Finding the strain along [110] under uniaxial stress that gives LiLaBi2 (P4/nmm) a chosen transverse strain

At which strain along [110] under uniaxial stress does the transverse strain of LiLaBi2 (P4/nmm) reach 0.77 % within 0.07 %? Determined by calculations with PBEsol in GPAW 26.7.0. Runs are possible only at -1.5, -0.75, +0.75 and +1.5 %.

At +0.75 %: −0.38 %. The result is too low, and a crystal that is stretched in one direction usually shrinks across it. The search therefore continues with −1.5 %, giving 0.80 %. That matches 0.77 % within tolerance, and the search stops here, after two runs.